**Screening of crystals of four elements for a given effective hole mass**

The question is which of 11 crystals of four elements has an effective hole mass of 0.53 mₑ, within 0.04 mₑ. The effective hole mass is calculated for one candidate at a time with PBE+D3(BJ) in VASP 6.6.1. The following table gives, for each candidate, the band gap taken from earlier calculations.

<table>
<tr><th>candidate</th><th>structure</th><th>band gap (eV)</th></tr>
<tr><td>ZnPbNCl</td><td>P3m1</td><td>1.390</td></tr>
<tr><td>Ta2Re2Se3S5</td><td>Pm</td><td>0.534</td></tr>
<tr><td>Bi2Sb2TeS5</td><td>Cm</td><td>0.314</td></tr>
<tr><td>WMo2Se2S4</td><td>Cm</td><td>0.795</td></tr>
<tr><td>AlCuI3Br</td><td>Cm</td><td>0.617</td></tr>
<tr><td>MgAl2SiO6</td><td>P-3m1</td><td>1.413</td></tr>
<tr><td>Y2Bi2Te3Se3</td><td>Cm</td><td>0.907</td></tr>
<tr><td>Sb3AsTe5S</td><td>R3m</td><td>0.303</td></tr>
<tr><td>Sb2TeSeS</td><td>Pm</td><td>0.323</td></tr>
<tr><td>Sb8Te4SeS7</td><td>Pm</td><td>0.451</td></tr>
<tr><td>LiPNF</td><td>R3m</td><td>1.156</td></tr>
</table>

The choice of the next candidate is guided by earlier results for crystals of four elements, in which a larger band gap is mostly accompanied by a larger effective hole mass. The first calculation concerns Sb2TeSeS. Its effective hole mass comes out at 0.20 mₑ. Since the value falls short of the target, the next candidate should have a larger band gap. The calculation for AlCuI3Br, whose band gap is 0.617 eV, gives 0.88 mₑ. A linear estimate through the last two points indicates a band gap of about 0.466 eV for the target. The remaining candidate nearest to this is Sb8Te4SeS7, at 0.451 eV, which gives 0.51 mₑ. The result matches the target of 0.53 mₑ within the tolerance, so this crystal is the one sought, found after three runs.